Which of 9 crystals of space group P2/m has a Young's modulus of 46.49 GPa, within 1.00 GPa, is determined with MACE-MPA-0+D3(BJ) in MACE, the Young's modulus being calculated for one candidate at a time. The candidates are listed below together with their formation energy, taken from earlier calculations.

| candidate | formation energy (eV/atom) |
|---|---|
| PtSnSe2S2 | -0.46 |
| Bi4TeSe2S3 | -0.39 |
| MgZnH4O4 | -1.63 |
| MgZnI4 | -1.10 |
| BiSbTe2Se | -0.27 |
| BaSrBi4O12 | -1.59 |
| HfPtS4 | -0.97 |
| ZrSnS4 | -1.05 |
| Al2GaInCu4O8 | -1.75 |

Earlier results for crystals of space group P2/m indicate that a higher formation energy mostly comes with a lower Young's modulus, and the candidates are chosen with this in mind.

Al2GaInCu4O8 is calculated first and yields 149.32 GPa. The value lies above the target. The next candidate, BiSbTe2Se, has a higher formation energy (-0.27 eV/atom) and yields 45.84 GPa. This crystal is therefore the one sought, and the search is ended.